I wanted to find the thickness of a film with (110) faces at which ZrTiC2 (P4/mmm) has a surface energy of 1.501 J/m² (tolerance 0.004 J/m²), so I ran VASP with PBE at several settings. Runs are possible only at 6.8, 11.4, 15.9 and 20.5 Å.

Starting at 11.4 Å, I got a value of 1.448 J/m². Since the value was too low and one run says nothing about the direction, I checked 6.8 Å too and found 1.504 J/m². This is close enough to 1.501 J/m², and the search ended with that run.